Searching crystals of space group R3m for a given volume per atom

The question here is which of 9 crystals of space group R3m reaches a volume per atom of 24.1 Å³, within 0.7 Å³. Candidates are calculated one after the other with PBE, using Quantum ESPRESSO.

The table below lists the mean atomic mass of each candidate, which was known before the search began.

| candidate | mean atomic mass (u) |
|---|---|
| ZnCd3TeSe3 | 95.9 |
| ZnHgTeSe | 118.1 |
| MgZn2Cd2Te5 | 101.8 |
| AlIn3N4 | 53.4 |
| Ga4InAs5 | 76.8 |
| Y2Ni3SbCl | 73.0 |
| In5As3P2 | 86.1 |
| HfSiC2 | 57.6 |
| Mn3CoN | 47.6 |

Among crystals of space group R3m, earlier results suggest that a higher mean atomic mass mostly goes with a larger volume per atom. The search uses this to choose the next candidate.

The search starts with ZnCd3TeSe3, whose volume per atom turns out to be 29.7 Å³. The last result is too high, so a crystal with a lower mean atomic mass is next: Ga4InAs5, whose mean atomic mass is 76.8 u. It gives 24.9 Å³. Drawing a straight line through the last two points gives a mean atomic mass of roughly 73.6 u for the target, and the nearest remaining candidate, Y2Ni3SbCl (73.0 u), yields 18.9 Å³. This search did not find a matching crystal in three runs. Its results, read together with the search rule, place the wanted mean atomic mass between 73.0 u and 76.8 u. No untried candidate has a mean atomic mass within those bounds. The closest value obtained was 24.9 Å³, for Ga4InAs5.